### Ga3AsP2 (Imm2): finding the right strain along [001] under uniaxial stress for a target mean nearest-neighbour distance

We want the mean nearest-neighbour distance of Ga3AsP2 (Imm2) at 2.407 Å, within 0.001 Å, and need the strain along [001] under uniaxial stress that gets us there. Method: PBE, program: VASP 6.6.1. The available settings are limited to -2.4, -1.2, 0, +1.2 and +2.4 %, and the answer must be sought among these.

Starting point 0 %, result 2.398 Å. With the value too low and knowing that stretching a crystal usually moves its atoms apart, we step over to +1.2 %. That run gives 2.403 Å. Drawing a straight line through the last two points puts the target near +2.2 %. So next is +2.4 %: 2.407 Å. That is within the tolerance, so the search stops here after three runs.